# Search over biaxial strain in the (001) plane for a wanted mean nearest-neighbour distance of HfNiSi (half-Heusler)

The question addressed is which biaxial strain in the (001) plane gives HfNiSi (half-Heusler) a mean nearest-neighbour distance of 2.486 Å to within 0.001 Å. The answer comes from a series of PBEsol calculations in Quantum ESPRESSO 7.5. Runs are possible only at the following settings: -2.25, -1.5, -0.75 and 0 %.

Starting at -2.25 %, the workflow obtains 2.463 Å. The latest result is too low. The next setting is taken from the side indicated by the fact that stretching a crystal usually moves its atoms apart, so the search proceeds to -0.75 %, where the value is 2.478 Å. Following a straight line through the previous two runs, the target should lie near +0.05 %. The nearest setting that can be used is 0 %, and it yields 2.486 Å. The run at 0 % gives 2.486 Å, which meets the target of 2.486 Å. In total, three runs were needed.